Finding the biaxial strain in the (001) plane that gives Y2Re4SiGeC2 (Amm2) the volume per atom I want

Which biaxial strain in the (001) plane brings the volume per atom of Y2Re4SiGeC2 (Amm2) to 16.24 Å³, within 0.02 Å³, can be answered with PBE calculations in GPAW, and that is what was done here. Runs are only possible at 0, +0.8, +1.6 and +2.4 %, so the answer has to come from one of those settings.

Starting at 0 %, the calculation yields 15.94 Å³. At this point the result is too low. We know that stretching a crystal usually gives it more volume, so the search moves to +0.8 %, and that run gives 16.09 Å³. A straight line through the last two runs reaches the target at about +1.60 %. The nearest available setting is +1.6 %, which gives 16.24 Å³. That meets the target within the tolerance, so we can stop here.